**Finding the biaxial strain in the (0001) plane at which LuYO3 (P3m1) reaches a chosen minimum direct gap**

The aim here is to find the biaxial strain in the (0001) plane at which the minimum direct gap of LuYO3 (P3m1) reaches 4.940 eV, within 0.007 eV. This is done with calculations using r2SCAN in GPAW. No settings other than -3, -2, -1 and 0 % can be used in the calculations.

The search starts at 0 %, where the result is 4.810 eV. Since the first result was too low and it came from the setting at the very end of the range, the search had to move in the only direction left. This led to −1 %, which gave 4.845 eV. A linear estimate from the last two runs gives about −3.7 %. The next run is therefore made at −3 %, the nearest available setting, and gives 4.940 eV. This result is close enough to the target of 4.940 eV, and the search stops after three runs.

To make the steps easier to follow, every run described above is listed in the table below in the order it was made.

| strain (%) | minimum direct gap (eV) |
|---|---|
| 0 | 4.810 |
| −1 | 4.845 |
| −3 | 4.940 |